Calculations with PBEsol in SIESTA are used to find the thickness of a film with (010) faces at which Ga3InSbAs3 (Cm) has an ionisation energy of 4.863 eV, to within 0.010 eV. The choice is limited to 4.2, 6.3, 8.3 and 10.4 Å, because runs were possible only at these settings.

A first run at 10.4 Å results in 4.772 eV. With the first run at the limit of the range and its value too low, only the settings on the far side were left to try. 8.3 Å came next and gave 4.835 eV. The last step was in the right direction but too short. Continuing to 6.3 Å gives 4.867 eV. This meets the target within the tolerance, which ended the search.